# Finding a crystal with a set band gap among crystals of space group Imma that contain oxygen

Out of 12 crystals of space group Imma that contain oxygen, we want the one with a band gap of 2.058 eV within 0.200 eV. The band gap comes from PBEsol calculations in GPAW, done candidate by candidate. The following table collects the formation energy of the candidates from earlier calculations.

| candidate | formation energy (eV/atom) |
|---|---|
| SiO2 | −2.756 |
| BaZrGe2O7 | −2.345 |
| Al2CuS2O2 | −1.467 |
| MgZnSnO4 | −1.899 |
| ZnCoSiO4 | −1.677 |
| YAlO3 | −3.393 |
| BaZrSn2O7 | −2.368 |
| ZnCdGeO4 | −1.490 |
| SrZrO3 | −3.388 |
| YVO3 | −2.949 |
| BaZrSi2O7 | −2.764 |
| AlCuSnO4 | −1.679 |

For crystals of space group Imma that contain oxygen, earlier results show a band gap that is mostly smaller where the formation energy is higher. We let this guide which candidate to try.

1. Our first calculation is for BaZrSn2O7: 2.341 eV.
2. That is too high, so next we take a crystal with a higher formation energy: BaZrGe2O7, whose formation energy is −2.345 eV/atom. It gives 2.157 eV.

This is within the tolerance, so the search ends with this crystal after two runs.